Out of 13 crystals that contain indium, we want the one with a Fermi velocity of 2.6 ×10⁵ m/s within 0.4 ×10⁵ m/s. The Fermi velocity comes from PBEsol calculations in Quantum ESPRESSO, done candidate by candidate. For each candidate, the mean nearest-neighbour distance is known from earlier calculations and is given in the following table.

```
candidate   structure  mean nearest-neighbour distance (Å)
TiInRh2       Heusler                                2.705
InW3            Fm-3m                                2.782
Al2In       CdI2 type                                2.901
InAgPdRe        F-43m                                2.779
InAu             R-3m                                2.821
InCuAgIr         Pmmm                                2.730
TiIn           P4/mmm                                2.962
InCuO2           P3m1                                2.052
Ti2InN            R3m                                2.295
VInFe2        Heusler                                2.546
InPt2Ir        P4/mmm                                2.773
InPt3      Cu3Au type                                2.820
InMo3           Fm-3m                                2.767
```

Earlier results for crystals that contain indium show that those with a larger mean nearest-neighbour distance mostly have a higher Fermi velocity. We use this to guide the choice among the candidates.

First up is InAu, with a result of 12.5 ×10⁵ m/s. Above target, so we go to InCuO2, whose mean nearest-neighbour distance is smaller at 2.052 Å. Result: 2.0 ×10⁵ m/s. To bring the value up we choose a larger mean nearest-neighbour distance: Ti2InN has 2.295 Å and gives 2.6 ×10⁵ m/s. This is within the tolerance, so the search ends with this crystal after three runs.